W4Mo (R-3m): reaching a set mean nearest-neighbour distance by adjusting thickness of a film with (0001) faces

The question for W4Mo (R-3m) is at which thickness of a film with (0001) faces its mean nearest-neighbour distance reaches 2.6949 Å, within 0.0040 Å. I am answering it with EAM calculations in LAMMPS 22 Jul 2025. For this question I am limited to the settings 4.5, 9.1, 13.6 and 18.2 Å, and I cannot place runs between them.

At 18.2 Å I get 2.7035 Å. Since the first value, taken at one end of the available settings, was too high, the remaining candidates all lie on a single side. Next comes 13.6 Å, and it gives 2.6932 Å. This is within the tolerance, so I stopped the search after two runs.